The aim is to find the biaxial strain in the (0001) plane at which the band gap of ZnSiN2 (R3m) reaches 0.71 eV within 0.01 eV. Each run uses PBE in GPAW 26.7.0. Only the settings -1.6, -0.8, 0, +0.8 and +1.6 % are available for calculation.

A first calculation at 0 % gives 0.59 eV.

This is below the target. Since one run gives no direction, a second is made at +0.8 %. The result is 0.52 eV.

From a straight line through the last two results, the target lies at about −1.37 %. The next run is at −1.6 % and gives 0.70 eV.

This is within the tolerance. The search is complete.